### Selecting from crystals with the rutile structure that contain oxygen by elastic constant C13

Among 11 crystals with the rutile structure that contain oxygen, we want one with an elastic constant C13 of 146.1 GPa, give or take 3.0 GPa. The calculations use PET-OMAD-S in UPET 0.3.1 and treat one candidate per run. The table below lists the mean nearest-neighbour distance of every candidate, as known from earlier calculations.

| candidate | mean nearest-neighbour distance (Å) |
|---|---|
| TiO2 | 1.942 |
| WO2 | 1.967 |
| IrO2 | 1.953 |
| RhO2 | 1.940 |
| OsO2 | 1.944 |
| SnO2 | 2.067 |
| K2O | 2.636 |
| RuO2 | 1.940 |
| GeO2 | 1.883 |
| HfO2 | 2.077 |
| SiO2 | 1.766 |

The search is guided by a trend seen in earlier results for crystals with the rutile structure that contain oxygen. Those with a larger mean nearest-neighbour distance mostly have a lower elastic constant C13.

The first candidate is RuO2, and its elastic constant C13 comes out as 194.8 GPa. The result is above the target. We move to a crystal with a larger mean nearest-neighbour distance, HfO2 at 2.077 Å, and obtain 147.6 GPa. That settles it after two runs: this crystal is the one we were looking for.